Using r2SCAN in the unnamed plane-wave code, runs on CsPbBr3 (Pnma) are made at several values of share of Cs replaced by Rb until the lattice parameter b comes to 4.5947 Å, within 0.0010 Å. The accessible settings are limited to 0, 25, 50, 75 and 100 %, and the answer is therefore confined to these values.

Starting at 50 %, the calculation yielded 4.5975 Å. As the value is too high and the direction is not yet known, a second point was calculated at 75 %. The result was 4.5909 Å. The target of 4.5947 Å is bracketed by the results for 50 % and 75 %, which are neighbours among the available settings. Both miss the tolerance, so no setting is accepted. The result for 50 % is the closest, at 4.5975 Å. By linear interpolation the target would be reached at about 61 %.